The goal is a bulk modulus of 148 GPa for CaO (rock salt), within 2 GPa. We look for the pressure that gives it. The runs use AFQMC in the unnamed code with VASP 6.6.1. The catch is that runs exist for 0, 4, 8 and 12 GPa and for nothing in between.

At 0 GPa, the first run gives 118 GPa. At the extreme setting used first, the computed value is too low. The remaining settings lie on a single side, and 4 GPa is taken next. It gives 128 GPa. The last two runs define a straight line. That line reaches the target around 12.0 GPa. So we go to 12 GPa, which gives 153 GPa. We have bracketed it. The target falls between 4 GPa and 12 GPa. The next run is at 8 GPa, giving 148 GPa. This meets the target 148 GPa within the tolerance. No more runs are needed.